# A search over crystals that contain silver for a given mean nearest-neighbour distance

Which of these 9 crystals that contain silver has a mean nearest-neighbour distance of 2.82 Å, within 0.03 Å? To find out, I calculate the mean nearest-neighbour distance for one candidate at a time with MACE-MPA-0 in MACE 0.3.16. The mean atomic mass of each candidate is already known and is listed below.

```
candidate    structure  mean atomic mass (u)
Ni2AgSn        Heusler                    86
MgAg2SiS4          I-4                    50
InAg4             Ccce                   109
InAgI2          I4/mcm                   119
AgBr       zinc blende                    94
Mn3Al5Ag2       P4/mmm                    52
AgO2             Fd-3m                    47
CuAg3Au8          C222                   164
MgAg2C2O6          R-3                    33
```

The choice was guided by earlier results for crystals that contain silver, where those with a higher mean atomic mass mostly had a larger mean nearest-neighbour distance.

The first calculation, for InAgI2, gave 3.09 Å. Since the result is above the target, I moved to a lower mean atomic mass and took AgBr (94 u), which gave 2.74 Å. A linear estimate from the last two results points to a mean atomic mass of about 100 u. I took InAg4, the nearest of those left with 109 u, and got 2.83 Å. That matches the target of 2.82 Å within the tolerance, so this is the crystal I was looking for. It took three runs to find it.